### Finding a target volume per atom among crystals of space group Pmm2 that contain platinum

This search looks for a crystal with a volume per atom of 11.1 Å³, within 0.2 Å³, among 12 crystals of space group Pmm2 that contain platinum. Each candidate in turn gets an r2SCAN calculation in VASP 6.6.1.

The mean atomic mass of each candidate is already known and appears in the table below.

| candidate | mean atomic mass (u) |
|---|---|
| Ta5NbPtIr | 173.1 |
| MnCoPdPt | 103.8 |
| Pt8SiGe3 | 150.6 |
| CoNi6Pt | 75.8 |
| CoPtW2 | 155.4 |
| Pt2WMo | 167.5 |
| PtIr5W6 | 188.3 |
| AlPt2Mo | 128.3 |
| Cu4Ag3Pt | 96.6 |
| Ni6PdPt | 81.7 |
| Co6NiPt | 75.9 |
| Al4Ni2PtIr | 76.6 |

The choice follows a trend in earlier results for crystals of space group Pmm2 that contain platinum: where the mean atomic mass is higher, the volume per atom is mostly larger as well.

The first candidate is Cu4Ag3Pt, with a volume per atom of 14.2 Å³. Too high, so we turn to CoNi6Pt, whose mean atomic mass of 75.8 u is lower. It gives 11.2 Å³. This meets the target of 11.1 Å³, and the search stops after two runs.